Using PET-MAD-S 1.6 as run in UPET, calculations are performed for SiC (P6_3mc) at several values of the pressure until its volume per atom lies within 0.01 Å³ of 10.16 Å³. Only the settings 0, 2, 4 and 6 GPa are available for the runs.

The search begins at 0 GPa, where the result is 10.36 Å³. Pressure lowers the volume per atom, as is known from physics. With the current value too high, this fixes the side on which the next setting lies, and 4 GPa was therefore run. Its result was 10.16 Å³. This is within the tolerance, and the search ends here after two runs.